The task in this exercise is to find the biaxial strain in the (001) plane that brings the band gap of Sn4Se3S5 (Cm) to 0.403 eV, to within 0.005 eV, using PBEsol as implemented in VASP. Calculations are available only at the following settings: -3, -2, -1 and 0 %.

A first calculation at −3 % returns 0.344 eV. Here the first result is too low, and it came from an extreme setting. That leaves settings on one side only. Taking −1 % next, we obtain 0.430 eV. The linear estimate from the last two runs is about −1.6 %. Taking the nearest setting, −2 %, we find 0.404 eV. With this result inside the tolerance, the search ends after three runs.